### The longitudinal speed of sound of crystals that contain rhodium and the choice of a crystal

Which of 10 crystals that contain rhodium reaches a longitudinal speed of sound of 5.80 km/s, within 0.05 km/s, is settled by calculation. With SevenNet-l3i5 in SevenNet 0.13.0, the candidates are treated one at a time. We begin from the volume per atom of the candidates, available from earlier calculations and listed below.

<table>
<tr><th>candidate</th><th>volume per atom (Å³)</th></tr>
<tr><td>V3Rh5 (Amm2)</td><td>13.9</td></tr>
<tr><td>Ta2Al3Rh (P6_3/mmc)</td><td>15.6</td></tr>
<tr><td>Al3NiPtRh (P4mm)</td><td>13.5</td></tr>
<tr><td>Cu2PtRh (R3m)</td><td>13.7</td></tr>
<tr><td>TiRh7 (Fm-3m)</td><td>14.3</td></tr>
<tr><td>CoAu2Rh (C2/m)</td><td>15.6</td></tr>
<tr><td>Al2RhRu (P2/m)</td><td>13.5</td></tr>
<tr><td>Co2RhRu (P3m1)</td><td>12.7</td></tr>
<tr><td>Co2NiRh (P3m1)</td><td>11.9</td></tr>
<tr><td>PtRhIr2 (I4/mmm)</td><td>14.8</td></tr>
</table>

The choice is guided by what earlier results show for crystals that contain rhodium: a larger volume per atom usually comes with a lower longitudinal speed of sound.

First we calculate V3Rh5, which gives 5.26 km/s. The value falls short, so we pick Co2RhRu, whose volume per atom is smaller at 12.7 Å³. It yields 5.81 km/s. Its result lies within the tolerance of the target, so this is the crystal sought, found after two runs.